Question: which of the 10 crystals of space group I-4m2 reaches a Young's modulus of 47 GPa, within 9 GPa? It is answered by calculating one candidate at a time with r2SCAN in the unnamed code.

Given data: the volume per atom of every candidate, taken from earlier calculations.

```
candidate   volume per atom (Å³)
ZrPtRuSi2                   15.6
TiPtRuSi2                   15.1
HfSi2SnO8                   10.7
Ca2CrWO8                    14.3
HfPtRuSi2                   15.4
In2CuBiSe2                  28.9
Zn5Se2S3                    20.8
MgHg4S5                     25.3
ZrHf2TaN4                   11.4
Ga2CuPSe2                   21.3
```

Earlier results for crystals of space group I-4m2 show that those with a larger volume per atom mostly have a lower Young's modulus. This guides the choice of the next candidate. Candidate one, Ca2CrWO8, has a Young's modulus of 82 GPa. Too high. Next is ZrPtRuSi2, chosen for its larger volume per atom of 15.6 Å³, and it gives 264 GPa. With ZrPtRuSi2, the result moved away from the target, which the rule of thumb did not predict. Volume per atom is not everything, and the search continues. To bring the value down, MgHg4S5 is taken next, since its volume per atom is larger (25.3 Å³). The result is 43 GPa. Here the crystal meets the target of 47 GPa, and no further candidates need checking.